Target: a shear modulus of 13.5 GPa, give or take 0.3 GPa. Candidates: 10 crystals that contain iodine. Method: PBEsol in VASP, one crystal per run.

From earlier calculations, the mean nearest-neighbour distance of each candidate is already known:

```
candidate         mean nearest-neighbour distance (Å)
CsRbICl (P4mm)                                   3.38
Cu2ICl (P-4m2)                                   2.39
Cs3RbI4 (Pm-3m)                                  3.79
NaI (rock salt)                                  3.20
K4HI3 (Pm-3m)                                    3.43
Cs4I3Cl (Im-3m)                                  3.84
K2PtI2Br2 (Cmmm)                                 2.75
CuAg3I4 (P-43m)                                  2.66
MgZnPI (P3m1)                                    2.44
Ca2SbI (R-3m)                                    3.14
```

Earlier results on crystals that contain iodine link the two properties. Where the mean nearest-neighbour distance is larger, the shear modulus is mostly lower, and this guides which candidate to try. We start with CuAg3I4, which gives 8.1 GPa. The result is below the target, so we move to a smaller mean nearest-neighbour distance. Cu2ICl has 2.39 Å and gives 13.4 GPa. With 13.4 GPa, Cu2ICl is within the tolerance. Done after two runs.